Finding the biaxial strain in the (0001) plane that gives LiNbO3 (R-3c) a target density

Calculations with PBEsol in VASP 6.6.1 are used to find the biaxial strain in the (0001) plane at which LiNbO3 (R-3c) has a density of 4.722 g/cm³, within 0.010 g/cm³. The workflow accepts -4.5, -3, -1.5 and 0 % as settings and no others.

The search starts at 0 %, where the result is 4.642 g/cm³.

It is known that stretching a crystal usually lowers its density. As the value so far is too low, -1.5 % is the appropriate next setting. It yields 4.729 g/cm³.

This is within the tolerance of the target, and the search ends after two runs.

An interpolation between the runs puts the exact target of 4.722 g/cm³ near -1.38 %.